The task was to find the pressure at which the mean nearest-neighbour distance of CuAuO2 (R-3m) reached 1.9830 Å, within 0.0010 Å. This was answered with calculations using r2SCAN in VASP. Runs were limited to 0, 2, 4, 6 and 8 GPa, and the answer was sought among these settings only.

The search began with a run at 0 GPa and a result of 2.0081 Å. Because pressure usually brings the atoms closer together, a value that was too high pointed towards 2 GPa. The run at 2 GPa gave 2.0011 Å.

A straight line through the last two runs reached the target at about 7.2 GPa. The nearest available setting was 8 GPa, which gave 1.9827 Å. The value fell within the tolerance around the target of 1.9830 Å, which ended the search.